# Finding the biaxial strain in the (001) plane that gives GaIn2As3 (Imm2) a chosen mean nearest-neighbour distance

What biaxial strain in the (001) plane brings the mean nearest-neighbour distance of GaIn2As3 (Imm2) to 2.5282 Å? We accept anything within 0.0020 Å and find it with PBE+D3(BJ) calculations in VASP. The list of possible settings is short: -1, 0, +1 and +2 %. Nothing outside that list can be run.

First we try +2 %. The result is 2.5411 Å. Here the physics tells us where to go: stretching a crystal usually moves its atoms apart. Our value is too high, so we step to +1 % and get 2.5330 Å. A straight line through the last two runs reaches the target at about +0.4 %. The nearest setting we can use is 0 %, and it gives 2.5253 Å. We end up with 0 % and +1 %, two neighbouring settings whose results bracket 2.5282 Å without either falling within the tolerance. The closer one is 0 %, at 2.5253 Å. A straight line between them crosses the target at about +0.4 %.